The aim is to find which of 9 crystals that contain aluminium has a mean nearest-neighbour distance of 1.9218 Å, within 0.0300 Å. The mean nearest-neighbour distance is calculated with PET-OMAD-S+D3(BJ) in UPET, one candidate at a time.

Each candidate's mean atomic mass is already available, as listed below.

```
candidate    structure  mean atomic mass (u)
AlIn2As3        C222_1                    80
YSc2AlN4          Cccm                    33
Zn6AlGa2BN8         P1                    38
YAl4GaN6            Cm                    29
Al3In2As5         Imm2                    69
AlIn3N4           Pmm2                    53
YAlIn2N4          R-3m                    50
Al5BN6            P31m                    19
YAl2InN4          P3m1                    39
```

In crystals that contain aluminium, earlier results link a higher mean atomic mass mostly to a larger mean nearest-neighbour distance. This trend guides which candidate comes next.

The first candidate is Al3In2As5, with a mean nearest-neighbour distance of 2.4658 Å.

Since the value exceeds the target, YAl4GaN6 follows, with a lower mean atomic mass (29 u) and a result of 1.9077 Å.

The result meets the target of 1.9218 Å within tolerance, and the search ends with this crystal after two runs.